# Matching a wanted maximum gap near the Fermi level among tin-doped crystals

The search covers 9 tin-doped crystals. The goal is a maximum gap near the Fermi level of 3.03 eV, within 0.08 eV. One by one, candidates get a PBE calculation in VASP. Earlier calculations give the distance to the site's neighbours of each candidate. The table lists them.

<table>
<tr><th>candidate</th><th>crystal structure</th><th>defect</th><th>mean distance to neighbours (Å)</th></tr>
<tr><td>GaInO3</td><td>R-3</td><td>Sn-doped, cell of 40 atoms</td><td>2.11</td></tr>
<tr><td>ScAlMgO4</td><td>R3m</td><td>Sn-doped, +0.5% biaxial strain in the (0001) plane, cell of 28 atoms</td><td>2.10</td></tr>
<tr><td>AlP</td><td>zinc blende</td><td>Sn-doped, cell of 54 atoms</td><td>2.54</td></tr>
<tr><td>TaNbO5</td><td>Pmm2</td><td>Sn-doped, cell of 28 atoms</td><td>2.05</td></tr>
<tr><td>CsAlO2</td><td>Fd-3m</td><td>Sn-doped, cell of 32 atoms</td><td>2.06</td></tr>
<tr><td>InAlSb2</td><td>R3m</td><td>Sn-doped, cell of 28 atoms</td><td>2.73</td></tr>
<tr><td>MgZnO2</td><td>P3m1</td><td>Sn-doped, cell of 36 atoms</td><td>2.30</td></tr>
<tr><td>Ba2TaAlO6</td><td>P4/mmm</td><td>Sn-doped, cell of 40 atoms</td><td>2.10</td></tr>
<tr><td>HfO2</td><td>P4_2/nmc</td><td>Sn-doped, cell of 24 atoms</td><td>2.03</td></tr>
</table>

Earlier results for tin-doped crystals show a pattern. Those with a larger distance to the site's neighbours mostly have a smaller maximum gap near the Fermi level. This guides the choice of the next candidate.

For Sn-doped CsAlO2, the first candidate, the maximum gap near the Fermi level is 1.87 eV. To bring the value up, we need a smaller distance to the site's neighbours. Sn-doped HfO2 has 2.03 Å and gives 3.90 eV. That is too high. So the next crystal should have a larger distance to the site's neighbours. We pick Sn-doped TaNbO5, with 2.05 Å. It gives 1.93 eV. So the search comes up empty. The wanted distance to the site's neighbours should sit between 2.03 Å and 2.05 Å. That follows from the results so far and from the rule that guided the search. But none of the remaining candidates lies in that range. The closest was Sn-doped HfO2, with 3.90 eV.